AlBAsN (R3m): biaxial strain in the (0001) plane required for a target band gap

At which biaxial strain in the (0001) plane does the band gap of AlBAsN (R3m) come to 1.132 eV, within 0.030 eV? This is determined with mBJ in VASP. All crystal structures were relaxed beforehand with PBEsol. Computations were restricted to -3, -2, -1 and 0 %.

We start at -3 %, which gives 0.461 eV. The first run used an extreme setting and gave a value below the target, so only settings on one side remain. The next is -1 %, which gives 0.967 eV. A straight line through the last two runs reaches the target at about -0.3 %. The nearest available setting, 0 %, gives 1.145 eV. This lies within tolerance, so the search stops after three runs.